We want the pressure at which NiPb2N2 (I4/mmm) has a lattice parameter a of 3.549 Å, within 0.020 Å. To find it, runs are made with rev-vdW-DF2 in VASP 6.6.1. A run may be requested at 0, 4, 8 and 12 GPa, but not at any other setting.

A first calculation at 0 GPa yields 3.844 Å. The current value is too high. It is known that pressure usually shortens the lattice parameters, so the appropriate next step is 4 GPa, for which the value is 3.729 Å. A straight line through the last two runs reaches the target at about 10.3 GPa. The nearest available setting is 12 GPa, which gives 3.541 Å. Since this is close enough to 3.549 Å, the search ends at this point.